# A screen of crystals that contain lanthanum for a desired longitudinal speed of sound

This section seeks, among 10 crystals that contain lanthanum, a crystal whose longitudinal speed of sound equals 6.3 km/s to within 0.1 km/s, with each candidate calculated in turn using PBEsol as implemented in Quantum ESPRESSO.

For all candidates the mean atomic mass is known in advance, as the following table shows.

| candidate | structure | mean atomic mass (u) |
|---|---|---|
| La4BiSb3 | Pm-3m | 141 |
| La2SbP | P4/mmm | 108 |
| LaPd3 | Cu3Au type | 115 |
| K3LaY2Te6 | C2/m | 100 |
| La2PTe | P4/mmm | 109 |
| LaScO3 | P-6m2 | 46 |
| LaYSi2O7 | C2 | 36 |
| LaIr2 | cubic Laves | 174 |
| LaPb3 | Cu3Au type | 190 |
| LaAlGe | I4_1md | 80 |

Among crystals that contain lanthanum, a higher mean atomic mass has mostly gone together with a lower longitudinal speed of sound in earlier results, which provides a guide for the search.

The search begins with LaPb3, whose longitudinal speed of sound comes out as 2.8 km/s.

Because the value is below the target, LaScO3 is tried next, since its mean atomic mass of 46 u is lower. It returns 6.3 km/s.

This crystal thus meets the target of 6.3 km/s, which concludes the search.